### Matching a target band gap among crystals of two elements

The aim is to find, among 12 crystals of two elements, one whose band gap is 4.4 eV within 0.1 eV. Candidates are done one at a time, with revPBE+D3(BJ) in VASP 6.6.1. All calculations start from structures relaxed with PBEsol.

Known beforehand is the mean atomic mass of every candidate:

| candidate | structure | mean atomic mass (u) |
|---|---|---|
| AlCu | C2/m | 45.26 |
| LiAg3 | I4/mmm | 82.64 |
| GeO2 | P4_12_12 | 34.88 |
| GaP | R-3m | 50.35 |
| Rb3Sb | P6_3/mmc | 94.54 |
| InAu | P4/mmm | 155.89 |
| ZnSe | zinc blende | 72.18 |
| Ga2O3 | C2/m | 37.49 |
| InBi | Immm | 161.90 |
| AlAs | wurtzite | 50.95 |
| Si3N4 | P6_3/m | 20.04 |
| Li2Au5 | C2/m | 142.68 |

Earlier results on crystals of two elements give a trend. Where the mean atomic mass is higher, the band gap is mostly smaller. The choice of candidate follows it.

AlAs goes first and gives 1.8 eV. The result lies below the target. Next is Si3N4, with a lower mean atomic mass of 20.04 u. It gives 4.4 eV. This crystal is the one sought. No further candidates need checking.